This search looks for the pressure at which the lattice parameter a of TiVSi2 (Cmmm) comes to 3.4405 Å, within 0.0050 Å. Each run uses PBE in SIESTA. Only the values 0, 4, 8 and 12 GPa can be sampled in the calculations.

At 0 GPa, the first run gives 3.4810 Å. The value so far is too high. We know that pressure usually shortens the lattice parameters. The next run therefore used 4 GPa. It gave 3.4558 Å. The last two runs, joined by a straight line, point to about 6.4 GPa. At 8 GPa, the nearest available setting, the result is 3.4314 Å. The search stops here with no result within the tolerance. The neighbouring settings 4 GPa and 8 GPa bracket the target of 3.4405 Å. The closer one is 8 GPa, at 3.4314 Å. A linear estimate between them puts the target at about 6.5 GPa.